Search log for BaMgC2O6 (R-3c): which pressure gives a mean nearest-neighbour distance of 1.5186 Å, with a tolerance of 0.0020 Å? Each point is a PBE calculation in VASP. Of all possible settings, only 0, 4, 8, 12 and 16 GPa can be used in a run.

The search starts at 16 GPa, which gives 1.4961 Å. With the value too low and the fact that pressure usually brings the atoms closer together, 12 GPa is the next setting to run. It yields 1.5008 Å. Fitting a straight line to the last pair of runs points to about -3.1 GPa. At 0 GPa, the nearest setting on offer, the result is 1.5252 Å. From the last two runs, a linear estimate gives roughly 3.2 GPa. The closest setting that can be run is 4 GPa, and it yields 1.5145 Å. Between the neighbouring settings 0 GPa and 4 GPa the result passes 1.5186 Å, but neither run lands within tolerance. Best available is 4 GPa (1.5145 Å). Interpolating linearly gives about 2.5 GPa.